We sought, among 9 copper-doped crystals that contain iron, one with a substitution energy of 0.17 eV, within 0.04 eV. The substitution energy was calculated for one candidate at a time, using PET-OMat-S in UPET.

As a starting point, the following table gives the distance to the site's neighbours of each candidate from earlier calculations.

| candidate | crystal structure | defect | mean distance to neighbours (Å) |
|---|---|---|---|
| FeNi3 | Cu3Au type | Cu-doped, cell of 32 atoms | 2.51 |
| Ga2FeS4 | – | Cu-doped, sheet, cell of 28 atoms | 2.45 |
| Fe2CoNi3B6 | Amm2 | Cu-doped, cell of 24 atoms | 2.19 |
| FeNiB | Amm2 | Cu-doped, cell of 24 atoms | 2.49 |
| FeNiB2 | Amm2 | Cu-doped, cell of 24 atoms | 2.22 |
| ScTi3Fe8 | R3m | Cu-doped, cell of 36 atoms | 2.46 |
| LuFe2 | cubic Laves | Cu-doped, cell of 24 atoms | 2.58 |
| MnAlFeAu | F-43m | Cu-doped, cell of 32 atoms | 2.53 |
| Fe3Co2Ni | P-3m1 | Cu-doped, cell of 36 atoms | 2.47 |

The choice of the next candidate was based on earlier results for copper-doped crystals that contain iron, in which a larger distance to the site's neighbours mostly accompanies a lower substitution energy. The first candidate, Cu-doped Fe3Co2Ni, gives a substitution energy of 0.37 eV. Next, Cu-doped FeNi3 was chosen for its larger distance to the site's neighbours of 2.51 Å, since the previous value was too high. It yields 0.39 eV. For Cu-doped FeNi3, the value departs from the target despite the rule of thumb, showing that the distance to the site's neighbours is not all that matters. We proceeded with the search. Being too high, the value calls for a larger distance to the site's neighbours. For Cu-doped LuFe2, with 2.58 Å, the result is 0.14 eV. Accordingly, this is the crystal being sought, found after three runs.